A series of PBEsol calculations in VASP was undertaken to establish the strain along [11-20] under uniaxial stress at which the density of Ti3Co3SiGe2 (P-62m) lies within 0.006 g/cm³ of 7.079 g/cm³. Runs are possible at -3, -2, -1 and 0 % and at no other settings.

The initial run was made at −3 % and produced 7.089 g/cm³.
Because stretching a crystal usually lowers its density, a value that is too high indicates which side of the range to pursue. The run at −1 % was chosen on that basis and yields 7.034 g/cm³.
Since the target falls between the values obtained at −3 % and −1 %, an intermediate setting, −2 %, was chosen next. The result was 7.061 g/cm³.
The search ends without a setting that satisfies the tolerance. The target of 7.079 g/cm³ falls between the results for the adjacent settings −3 % and −2 %, and both remain outside the tolerance. Of these, −3 % comes closest, giving 7.089 g/cm³. A straight line between the two results would reach the target at about −2.6 %.